The task is to find the biaxial strain in the (10-10) plane at which the density of LiCo6P4 (P-6m2) reaches 6.297 g/cm³, within 0.020 g/cm³. We answer this with PBE calculations in VASP 6.6.1. The settings we are able to run are 0, +1.5, +3 and +4.5 %, and no others.

The first setting is +1.5 %, which gives 6.408 g/cm³. We know that stretching a crystal usually lowers its density. With the current value too high, that points towards +4.5 %, and the run there gives 6.166 g/cm³. Fitting a straight line to the last two points gives about +2.9 %. The closest setting we can use is +3 %, with a result of 6.285 g/cm³. That falls within the tolerance, so the search is finished.